Using strain along [11-20] under uniaxial stress to steer Ti (hcp) toward a chosen uniaxial stress

We look for the strain along [11-20] under uniaxial stress that brings the uniaxial stress of Ti (hcp) to −1.4 GPa, within 0.1 GPa, calculating each setting with r2SCAN+rVV10 in VASP 6.6.1. The settings available for the runs are -1, -0.5, +0.5 and +1 %, and no others.

At +1 %, the first result is 1.4 GPa. So far the result is too high. We know that more stretching needs more tensile stress, so the next run uses +0.5 %. It gives 0.7 GPa.

From the last two runs, a linear estimate points to −1.00 %. Rounding to the nearest available setting, we run at −1 % and obtain −1.4 GPa. That meets the target: at −1 % the value is −1.4 GPa. This took three runs.